Calculations with r2SCAN in VASP 6.6.1 are used to find the biaxial strain in the (001) plane that brings the mean nearest-neighbour distance of YScAlN3 (Imm2) to 2.182 Å, within 0.002 Å. Calculations can be done at 0, +1.2, +2.4 and +3.6 % and at no other setting.

Starting at 0 %, the result is 2.157 Å.

It is known that stretching a crystal usually moves its atoms apart. With the current value too low, the search continues at +2.4 %, which yields 2.181 Å.

This is within the tolerance, and the search ends.